### A worked search: the minimum direct gap of crystals of space group Cm

Which of 9 crystals of space group Cm had a minimum direct gap of 1.2 eV, within 0.1 eV? To find out, we calculated the minimum direct gap of one candidate at a time, using PBE in SIESTA.

Before starting, we collected the known mean atomic mass of each candidate in a table.

\begin{tabular}{lr}
\hline
candidate & mean atomic mass (u) \\
\hline
HfCdO3 & 67.8 \\
Sc3InO6 & 34.6 \\
KLiMoO4 & 29.4 \\
Rb2BrClO6 & 38.2 \\
Si7Ge5 & 46.6 \\
Al5Sb2As2P & 55.9 \\
AlGa5As6 & 68.8 \\
Na2BrClO6 & 25.7 \\
K2BrClO6 & 29.0 \\
\hline
\end{tabular}

We used a trend seen in earlier results for crystals of space group Cm: those with a higher mean atomic mass mostly had a smaller minimum direct gap. This guided which candidate we picked. We started with KLiMoO4. Its minimum direct gap was 3.8 eV. We were above the target. Following the rule of thumb, we tried Al5Sb2As2P, whose mean atomic mass of 55.9 u is higher. The result was 1.2 eV. This was the crystal we had been looking for, so the search stopped here.